**Searching films with (010) faces for a wanted minimum direct gap**

The question was which of 15 films with (010) faces had a minimum direct gap of 0.42 eV, within 0.10 eV. We calculated the minimum direct gap one candidate at a time, with PBEsol in the unnamed plane-wave code.

Earlier calculations gave the mean nearest-neighbour distance of each candidate. The table lists them.

```
candidate,crystal structure,film,mean nearest-neighbour distance (Å)
CdBiBrO2(010),P2_1/m,4.2 Å,2.2046
ZrHfO4(010),Pmmn,7.2 Å,2.0064
NbVO5(010),Cm,9.2 Å,1.7394
In5AsP3N(010),Imm2,4.1 Å,2.3797
AlIn4Sb5(010),Cm,4.6 Å,2.7252
AlGa4SbAs4(010),Cm,8.2 Å,2.4567
Zn4CdTeSe4(010),Imm2,8.2 Å,2.4446
Sc3AlN4(010),C2/m,7.7 Å,2.0343
SrS3(010),Aea2,4.0 Å,2.3038
Hg3SeS2(010),Cm,12.6 Å,2.5120
NbGaO4(010),P2/c,11.1 Å,1.8907
AlGaIn2P4(010),Cm,6.0 Å,2.3921
SrCa4O5(010),C2/m,3.4 Å,2.1486
Sc5Al5In10Sb4N16(010),–,"8 Å, Sb at the surface",2.0581
Pb3Se2S(010),Immm,12.1 Å,2.8251
```

For films with (010) faces, earlier data linked mean nearest-neighbour distance and minimum direct gap. A larger mean nearest-neighbour distance mostly came with a smaller minimum direct gap. That guided which candidate we tried. The search began with SrS3(010), which gave 1.49 eV. Too high. The next candidate needed a larger mean nearest-neighbour distance. Hg3SeS2(010) had 2.5120 Å and gave 0.35 eV. That was within the tolerance, so this crystal was the one sought. No more crystals were tried.